Using PBE in the unnamed plane-wave code, the pressure is varied until the density of GaCuSe2 (chalcopyrite) lies within 0.07 g/cm³ of 6.17 g/cm³. The available settings were limited to 0, 2.1, 4.5, 9, 15 and 22.5 GPa.

At 22.5 GPa, the first run yields 6.65 g/cm³.

The value so far is too high. Since pressure raises the density, the next setting is 9 GPa, which gives 5.98 g/cm³.

From a linear estimate through the last two runs, the target lies near 12.8 GPa, so the next run is at 15 GPa, the closest setting available. It gives 6.31 g/cm³.

No available setting reaches the target of 6.17 g/cm³ within the tolerance. It lies between the results for the neighbouring settings 9 GPa and 15 GPa, but neither comes close enough. The closest is 15 GPa, with 6.31 g/cm³, and a straight line between the two results reaches 6.17 g/cm³ at about 12.5 GPa.